Task: among 14 crystals of four elements, find one with a volume per atom of 20.2 Å³ (tolerance 0.6 Å³). Method: LDA, in VASP, one candidate per run.

The mean atomic mass of each candidate is already known:

```
candidate    structure  mean atomic mass (u)
IrRu2MoO8         Cmm2                  51.5
CdHgSeS           P3m1                 106.0
PdIr3Si3Ge          Pm                 105.0
Hf2SiGeO8          I-4                  48.8
Cd3BiAs2N        P-6m2                 101.4
Sr2ZrTiO6         P4mm                  41.0
Hf2AgIrSn2         R3m                 149.1
PdPtIrSi3         P4mm                  96.3
HfSn2Pb3O9        Cmmm                  78.8
Zn2AlInO5     P6_3/mmc                  39.2
Al2In2As3N          Pm                  65.3
Zn2Cd2TeSe3        R3m                  90.0
Ga2InBSb4         P3m1                  94.0
TaWMoP3           P3m1                  92.3
```

Trend for crystals of four elements from earlier results: higher mean atomic mass, mostly larger volume per atom. The candidates are chosen accordingly.

First, Zn2Cd2TeSe3. Result: 25.9 Å³.

Too high. Next candidate, lower in mean atomic mass: Al2In2As3N (65.3 u), with 20.6 Å³.

The result matches the target 20.2 Å³, so this is the crystal looked for. The search stops after two runs.